Dependence of the lattice parameter a of GaPt3 (Cu3Au type) on share of Ga replaced by Sn

This section finds, by PBEsol calculations in VASP, the share of Ga replaced by Sn at which the lattice parameter a of GaPt3 (Cu3Au type) comes within 0.008 Å of 5.614 Å. Calculations are available only at 0, 33.3, 66.7 and 100 %.

Starting at 100 %, the value obtained is 5.665 Å. The value from the first run, taken at the outermost setting, was too high. This left one side of the range open, and 66.7 % was tried next, with the result 5.616 Å. This meets the target within the tolerance. No further runs were made.